**Which of the crystals that contain oxygen has the wanted effective hole mass?**

The goal here is to find, among 10 crystals that contain oxygen, a crystal with an effective hole mass of 0.47 mₑ, within 0.06 mₑ. Each candidate is calculated separately with WC in Quantum ESPRESSO. For the structure relaxation, r2SCAN was used, which is not the method behind the values shown here. The band gap of each candidate is known from earlier calculations and is listed below.

```
candidate          structure  band gap (eV)
SrTi2PbO6             P4/mmm           1.54
LaAl2BiO6              P-3m1           2.15
YAlO3       cubic perovskite           2.82
Ta3SbN4O4                 Cm           2.23
Ta2PbBi2O9            I4/mmm           1.75
La2YAl3O9              P-3m1           3.16
Mg4SiGeO8               P3m1           3.99
Al2AgAuO4              P-6m2           0.46
ZrHfPb2O6                R3m           2.97
TiO2                    Pbca           2.29
```

Earlier results for crystals that contain oxygen show that those with a larger band gap mostly have a larger effective hole mass. We use this to guide the choice of the next candidate.

1. For YAlO3, the first candidate, the calculated effective hole mass is 0.73 mₑ.
2. That is too high. Moving to a smaller band gap, we take TiO2, whose band gap is 2.29 eV. Its result is 1.49 mₑ.
3. The result for TiO2 moved away from the target, against the rule of thumb. So the band gap is not all that counts. The search goes on. Since the result is above the target, we look for a smaller band gap. SrTi2PbO6, at 1.54 eV, gives 0.49 mₑ.

This result meets the tolerance, so this crystal is the one we wanted.